The aim was to find the pressure for which the lattice parameter c of NbW (Cmmm) equals 4.490 Å within 0.003 Å. All runs used PBEsol in GPAW 26.7.0. Calculations are available only at the following settings: 0, 3, 6, 9 and 12 GPa.

The first run, at 0 GPa, gives 4.555 Å. Because pressure usually shortens the lattice parameters, a value that is too high indicates on which side the target lies. The next run was therefore made at 3 GPa and yielded 4.537 Å. Drawing a straight line through the two most recent runs gives an estimate of about 10.8 GPa. The nearest setting available is 12 GPa, which yields 4.488 Å. The tolerance is thus satisfied, and the search terminates after three runs.

The table below summarizes all runs described above, in chronological order.

```
pressure (GPa)  c (Å)
0               4.555
3               4.537
12              4.488
```